### Adjusting biaxial strain in the (100) plane to reach a target volume per atom in TaNbCN (P4/mmm)

Calculations at the PBEsol level in Quantum ESPRESSO are used here to find at which biaxial strain in the (100) plane the volume per atom of TaNbCN (P4/mmm) equals 10.56 Å³, within 0.03 Å³. The available settings are -2.4, -1.2, 0, +1.2 and +2.4 %, and runs at settings in between are not possible.

At 0 %, the first result is 10.71 Å³.

At present the value is too high. Physics tells us that stretching a crystal usually gives it more volume, so −1.2 % comes next. Its result is 10.56 Å³.

Being within the tolerance, this result concludes the search.